# How the density of Ti7CoCu8 (Pmm2) depends on strain along [001] under uniaxial stress: status of the search

My target is a density of 6.77 g/cm³ for Ti7CoCu8 (Pmm2), with a tolerance of 0.01 g/cm³. I vary the strain along [001] under uniaxial stress and calculate each setting with r2SCAN in VASP 6.6.1. I can only run calculations at the following settings: -3, -1.5, 0, +1.5 and +3 %.

At 0 % I get 6.82 g/cm³. The value so far was too high. Since stretching a crystal usually lowers its density, I moved to +1.5 %, on the side this points to, and obtained 6.79 g/cm³. From a straight line through the two most recent points, the target should be near +2.5 %. Running at +3 %, the closest available setting, gives 6.77 g/cm³. Since this is within the tolerance, no further runs were needed.

The table below lists all the runs I have described so far, in the order I made them.

| strain (%) | density (g/cm³) |
|---|---|
| 0 | 6.82 |
| 1.5 | 6.79 |
| 3 | 6.77 |